Finding the biaxial strain in the (110) plane that gives ZrW2 (cubic Laves) its target in-plane stress

The question for ZrW2 (cubic Laves) is at which biaxial strain in the (110) plane its in-plane stress reaches -3.799 GPa, within 0.400 GPa. We answer it with MACE-MPA-0 calculations in MACE 0.3.16. The choice is restricted to the settings we can actually run, which are -1, -0.5, +0.5 and +1 %.

First up is +1 %, giving 3.602 GPa. So far the result is too high. We know that more stretching needs more tensile stress, so that points to -0.5 % as the next setting. It gives -1.855 GPa. The straight line through the two most recent runs hits the target around -1.03 %. At -1 %, the nearest available setting, we get -3.743 GPa. Close enough to the target of -3.799 GPa, so we are done after three runs.